Problem: from 13 films with (001) faces, find a crystal with an electron affinity of 3.4 eV (tolerance 0.2 eV). The electron affinity is computed with MS2 in VASP 6.6.1 for one candidate at a time. All calculations used structures previously relaxed with PBEsol.

For each candidate, the table lists the band gap obtained in earlier calculations.

```
candidate      crystal structure                     film  band gap (eV)
HfO2(001)                 P2_1/c                   10.3 Å           3.91
Si5S2O8(001)                   –    9 Å, S at the surface           3.36
HfTiO4(001)                 P2_1                    5.0 Å           2.92
PbSe(001)                      –   9 Å, Pb at the surface           0.91
Mg2PbSe3(001)                  –   9 Å, Mg at the surface           0.59
Sr2PbSe3(001)                  –   9 Å, Sr at the surface           1.35
Si5Se2O8(001)                  –   9 Å, Se at the surface           2.82
WPbO4(001)                I4_1/a                    6.0 Å           2.69
MgS(001)               rock salt                    5.2 Å           3.81
RbTcO4(001)               I4_1/a                   13.1 Å           3.78
LiF(001)                       –  10 Å, Li at the surface           7.25
Na2Li3F5(001)                  –  10 Å, Na at the surface           5.94
MgTa2O6(001)            P4_2/mnm                   18.4 Å           2.87
```

For films with (001) faces, earlier results suggest that a larger band gap usually comes with a smaller electron affinity, so the choice follows that trend. The calculation for RbTcO4(001), the first candidate, gives an electron affinity of 3.9 eV. Since the value exceeds the target, we turn to a crystal with a larger band gap, HfO2(001) (3.91 eV). Its result is 3.3 eV. Since this value is within the tolerance of the target, the crystal is the one sought, found after two runs.